**Mean nearest-neighbour distance of GeSn2N4 (Pm) as a function of pressure**

At what pressure does the mean nearest-neighbour distance of GeSn2N4 (Pm) come to 1.9323 Å, within 0.0010 Å? Calculations with PET-OMAD-S in UPET 0.3.1 answer this. The computed data cover only the settings 0, 2, 4 and 6 GPa.

The search starts at 0 GPa, with 1.9399 Å. The value so far is too high. Since pressure usually brings the atoms closer together, the next run uses 4 GPa, which gives 1.9257 Å. A straight line through the last two runs reaches the target at about 2.1 GPa, and the nearest available setting, 2 GPa, gives 1.9325 Å. The target of 1.9323 Å is thus met within the tolerance.